Calculations with SevenNet-l3i5 in SevenNet 0.13.0 are used to find a share of Sb replaced by As for Sb (R-3m). At that setting, the lattice parameter a should equal 3.97 Å within 0.03 Å. Runs are possible at 0, 37.5, 62.5, 75 and 100 %, and at no other setting.

The first run, at 100 %, gives 3.79 Å. The value from the first run is too low. That run used the outermost setting, so nothing lies further in that direction. We therefore turn to 62.5 %, and obtain 4.03 Å.

Drawing a straight line through the last two points, we expect the target near 72 %. The run at 75 %, the nearest setting, gives 3.95 Å. This is within the tolerance. No further run is needed.